In this part we want to find which of 10 crystals of four elements has an effective hole mass of 0.785 mₑ, within 0.050 mₑ. The effective hole mass is calculated for one candidate at a time with TASK in GPAW. The geometries were relaxed first, using r2SCAN, and then kept fixed for these calculations. For each candidate, the minimum direct gap is known from previous calculations:

| candidate | structure | minimum direct gap (eV) |
|---|---|---|
| Ga2CdGeAs4 | I-42m | 0.93 |
| GaAuSiSe4 | I-4 | 2.17 |
| GaAgSiSe4 | I-4 | 3.10 |
| Ca2SiGeN4 | I-4 | 5.43 |
| MgWPb2O6 | Fm-3m | 3.49 |
| Ga2CdSnAs4 | I-42m | 0.71 |
| Ga2CdSiAs4 | I-42m | 1.34 |
| LiMg2InS4 | I-42m | 4.35 |
| Ba2ZrTiO6 | Fm-3m | 3.25 |
| Zn4TeSe2S | Cm | 2.48 |

Among crystals of four elements, earlier results show that a larger effective hole mass is mostly found where the minimum direct gap is larger. This guided our choice. First we calculated Ga2CdGeAs4: 0.160 mₑ. This is lower than we want, so we went to Zn4TeSe2S, whose minimum direct gap of 2.48 eV is larger. We get 0.358 mₑ. This is too low, so next we tried a crystal with a larger minimum direct gap: MgWPb2O6, whose minimum direct gap is 3.49 eV. It gives 0.532 mₑ. A linear estimate based on the last two results gives a minimum direct gap of about 4.96 eV. Of the remaining crystals, Ca2SiGeN4 is closest at 5.43 eV, and its result is 1.281 mₑ. A straight line through the last two results puts the target at a minimum direct gap of about 4.15 eV. Of the candidates left, LiMg2InS4 comes nearest (4.35 eV), and it gives 0.814 mₑ. So this is the crystal we were looking for.